Using PBE in VASP 6.6.1, we determine at which biaxial strain in the (0001) plane the minimum optical phonon frequency of KNaCl2 (P-3m1) comes to 85 cm⁻¹, within 1 cm⁻¹. For this question, results exist at -0.75, 0, +0.75 and +1.5 % only.

The search starts at 0 %, and the value there is 92 cm⁻¹. Since the result is too high and a single run gives no direction, the next calculation is at -0.75 %. The result is 93 cm⁻¹. That moved away from the target. We therefore turn to the other side and try +0.75 %, obtaining 89 cm⁻¹. Going on in the same direction, the next calculation is at +1.5 %. It gives 85 cm⁻¹. The value is within the tolerance, which completes the search after four runs.